The search covers 10 crystals of space group I4_1md and seeks a longitudinal speed of sound of 6.65 km/s, within 0.20 km/s. Each step is one SevenNet-0 calculation in SevenNet.

Each candidate's mean atomic mass, known in advance, is given below.

| candidate | mean atomic mass (u) |
|---|---|
| RuWO4 | 58 |
| NbAs | 84 |
| YTaO4 | 56 |
| Al2TeS2 | 49 |
| CrMoB2 | 42 |
| TaN | 97 |
| TiSiO4 | 23 |
| LaAuSi | 121 |
| NbP | 62 |
| NbN | 53 |

Since earlier results for crystals of space group I4_1md mostly pair a higher mean atomic mass with a lower longitudinal speed of sound, the search is guided by the mean atomic mass. Starting with LaAuSi, the calculation gives 3.69 km/s. The result is below the target. A lower mean atomic mass is needed, so NbP (62 u) comes next and gives 6.53 km/s. This is the crystal sought, and the search stops here after two runs.